The task: find, among 14 crystals of two elements, a crystal whose maximum zone-centre phonon frequency without LO shift equals 1163.4 cm⁻¹ to within 40.0 cm⁻¹. rVV10 calculations in the unnamed code handle one candidate at a time.

The table below lists the mean nearest-neighbour distance for each candidate, taken from earlier calculations.

<table>
<tr><th>candidate</th><th>structure</th><th>mean nearest-neighbour distance (Å)</th></tr>
<tr><td>MoS3</td><td>P2_1/m</td><td>2.21</td></tr>
<tr><td>HfO2</td><td>CdI2 type</td><td>2.12</td></tr>
<tr><td>SiS2</td><td>CdI2 type</td><td>2.34</td></tr>
<tr><td>H8C13</td><td>P-1</td><td>1.17</td></tr>
<tr><td>Li2Mg</td><td>cubic Laves</td><td>2.90</td></tr>
<tr><td>ThS</td><td>rock salt</td><td>2.89</td></tr>
<tr><td>GeSe</td><td>Pnma</td><td>2.62</td></tr>
<tr><td>NiS2</td><td>CdI2 type</td><td>2.29</td></tr>
<tr><td>B3As</td><td>Cm</td><td>1.76</td></tr>
<tr><td>Sb2S3</td><td>Pnma</td><td>2.56</td></tr>
<tr><td>PbSe</td><td>P4/nmm</td><td>3.03</td></tr>
<tr><td>PbS</td><td>P4/nmm</td><td>2.89</td></tr>
<tr><td>BP</td><td>Fmm2</td><td>1.86</td></tr>
<tr><td>TaS2</td><td>P6_3/mmc</td><td>2.50</td></tr>
</table>

For crystals of two elements, earlier results link a larger mean nearest-neighbour distance mostly to a lower maximum zone-centre phonon frequency without LO shift. We pick candidates with this in mind. First we compute NiS2 and find a maximum zone-centre phonon frequency without LO shift of 327.4 cm⁻¹. Since the value is too low, we choose BP, with a smaller mean nearest-neighbour distance of 1.86 Å, and obtain 949.6 cm⁻¹. Fitting a straight line to the last two results places the target at a mean nearest-neighbour distance of about 1.71 Å. B3As, at 1.76 Å, is the closest of those left, and its result is 1162.8 cm⁻¹. The result satisfies the target 1163.4 cm⁻¹, so the search ends here. It takes three runs.